# Finding a target density of states near the Fermi level among crystals that contain gold

This page records a search among 10 crystals that contain gold for a density of states near the Fermi level of 0.23 states/eV per atom, within 0.01 states/eV per atom. Each candidate is calculated in turn with rev-vdW-DF2 in CP2K. The table below gives the known mean atomic mass of every candidate.

| candidate | structure | mean atomic mass (u) |
|---|---|---|
| AuBiSe2 | P3m1 | 141.0 |
| InAuB2C2 | P-3m1 | 59.6 |
| AuBiS2 | P3m1 | 117.5 |
| In2AuSn2Sb | R3m | 131.0 |
| HfAu2 | I4/mmm | 190.8 |
| AuSn | NiAs type | 157.8 |
| AuBiTe2 | P3m1 | 165.3 |
| ZrAu2 | I4/mmm | 161.7 |
| TiAu | P4/nmm | 122.4 |
| Y2AlAuTe5 | P3m1 | 115.5 |

Earlier results for crystals that contain gold show that those with a higher mean atomic mass mostly have a higher density of states near the Fermi level. This was used to guide the choice of candidates.

1. The first candidate is ZrAu2, for which 0.56 states/eV per atom is obtained.
2. Too high a value is found, so the search moves to a lower mean atomic mass. For InAuB2C2, with 59.6 u, 0.21 states/eV per atom is obtained.
3. The result is below the target. Y2AlAuTe5, whose mean atomic mass is higher (115.5 u), is calculated next, and 0.24 states/eV per atom is obtained.

This crystal matches the target of 0.23 states/eV per atom within the tolerance and is taken as the result of the search.